## Elastic constant C33 across crystals of three elements: searching for a target value

The question is which of 16 crystals of three elements has an elastic constant C33 of 591.7 GPa, within 20.0 GPa. The elastic constant C33 is calculated with MACE-MPA-0+D3(BJ) in MACE, one candidate at a time. Here are the mean nearest-neighbour distances of the candidates, taken from calculations done before:

| candidate | structure | mean nearest-neighbour distance (Å) |
|---|---|---|
| Lu3GaO6 | R3 | 2.078 |
| In2SbP | P-4m2 | 2.648 |
| Mg3Zn2Se5 | I4/mmm | 2.677 |
| Zn2PI | P3m1 | 2.409 |
| AgIO4 | I-42m | 1.904 |
| Al2TeSe | P-6m2 | 2.532 |
| NaNbO3 | P4/mbm | 2.102 |
| NaTaO3 | P4/mbm | 2.093 |
| Al2TeSe | P3m1 | 2.536 |
| ZrSn3Se8 | P-3m1 | 2.711 |
| GeSn4Se10 | P-3m1 | 2.694 |
| TiSiO4 | I4_1md | 1.799 |
| YSc4N5 | R-3m | 2.271 |
| GaSiO3 | P-31m | 1.816 |
| SiSeS | P3m1 | 2.357 |
| Hf5SiN8 | R-3m | 2.023 |

Earlier results for crystals of three elements show that those with a larger mean nearest-neighbour distance mostly have a lower elastic constant C33. That is a useful guide when choosing the next candidate. First up is AgIO4, with an elastic constant C33 of 8.0 GPa. That is too low, so the next candidate should have a smaller mean nearest-neighbour distance: TiSiO4, with 1.799 Å. It gives 582.2 GPa. So this crystal is the one, found after two runs.